In this example we wanted to know at which strain along [010] under uniaxial stress the volume per atom of Li6NbAsO8 (P2) reached 9.060 Å³, within 0.008 Å³. We answered this with vdW-DF-C09 calculations in SIESTA. We restricted ourselves to 0, +1, +2 and +3 %, because no calculations could be carried out at any other setting.

We started at +3 % and got 9.221 Å³. At this point the value was too high. We knew that stretching a crystal usually gives it more volume, so we chose +2 % as the next setting, on the side that this pointed to. It gave 9.167 Å³. The last two runs defined a straight line, which met the target at about 0.0 %. We chose 0 % as the nearest setting, and it gave 9.063 Å³. Since this was close enough to the target of 9.060 Å³, no further runs were needed.